The question is at which pressure the density of In2CdGeO6 (P-6m2) reaches 6.645 g/cm³. A tolerance of 0.040 g/cm³ is allowed. Calculations with PET-OMat-S in UPET answer it. Only the following settings can be computed: 0, 4, 8 and 16 GPa.

The first run is at 0 GPa. It gives 6.193 g/cm³.

The value so far is too low. We know that pressure raises the density. The next setting is therefore 8 GPa. It gives 6.622 g/cm³. That lies within the tolerance. The search took two runs.